We look for a crystal among 9 crystals that contain ruthenium whose maximum atomic spin moment is 1.9 μB, to within 0.1 μB. Each candidate is calculated separately with vdW-DF-cx, using SIESTA 5.4.2. The table below lists the mean nearest-neighbour distance of each candidate, known from earlier calculations.

| candidate | structure | mean nearest-neighbour distance (Å) |
|---|---|---|
| CoRuSi | half-Heusler | 2.370 |
| AgRu3Si2 | P6/mmm | 2.539 |
| RuPbSe4 | Cmmm | 2.548 |
| Na4IrRuO6 | C2 | 2.118 |
| RuPbS4 | Cmmm | 2.407 |
| FeRu | CsCl type | 2.538 |
| RuMo | CsCl type | 2.678 |
| CrRuO3 | R3c | 1.946 |
| CoRu | CsCl type | 2.508 |

Among crystals that contain ruthenium, a larger mean nearest-neighbour distance mostly goes with a smaller maximum atomic spin moment, as earlier results show. We use this to choose which candidate to calculate. The first candidate is AgRu3Si2. Its maximum atomic spin moment comes out as 0.5 μB. The result is below the target. We therefore choose a candidate with a smaller mean nearest-neighbour distance, namely Na4IrRuO6 (2.118 Å), and obtain 1.4 μB. The value falls short of the target. A candidate with a smaller mean nearest-neighbour distance is CrRuO3 (1.946 Å), and its result is 2.1 μB. The search ends here without a match. The results so far and the rule that guided the search indicate that the wanted crystal should have a mean nearest-neighbour distance between 1.946 Å and 2.118 Å, but none of the untried candidates falls in that range. The closest result came from CrRuO3, with 2.1 μB. In all, three runs were made.